Which of 13 crystals that contain hydrogen has a density of 8.63 g/cm³, within 0.30 g/cm³? We calculate the density candidate by candidate with PBE in VASP. The candidates and their known mean atomic mass are:

| candidate | structure | mean atomic mass (u) |
|---|---|---|
| BeH2 | Amm2 | 3.68 |
| GaH | WC type | 35.37 |
| CsH2 | P4/nmm | 44.98 |
| K2TaH6 | I4/mmm | 29.47 |
| LiTmH4 | Immm | 29.98 |
| NbH2 | fluorite | 31.64 |
| MgH | P4/mmm | 12.66 |
| In3H2 | P-3m1 | 69.30 |
| AlH4 | Pm-3m | 6.20 |
| BaH | rock salt | 69.17 |
| Sc2H3F3 | P-4m2 | 18.74 |
| ZrH5 | Fmmm | 16.04 |
| HfH | rock salt | 89.75 |

For crystals that contain hydrogen, earlier results link a higher mean atomic mass with a higher density in most cases. The next choice relies on this. The search opens with CsH2. Its density is 3.71 g/cm³. The result lies below the target. We move to a higher mean atomic mass and choose HfH (89.75 u), which yields 12.78 g/cm³. Drawing a straight line through the last two results, we expect the target at a mean atomic mass of about 69.27 u. The nearest candidate left is In3H2 (69.30 u), which yields 6.09 g/cm³. After three runs, we stop the search. Judging from the results and the rule that guides the search, the wanted crystal has a mean atomic mass between 69.30 u and 89.75 u. No remaining candidate has a mean atomic mass in this interval. Of the computed crystals, In3H2 comes closest, with 6.09 g/cm³.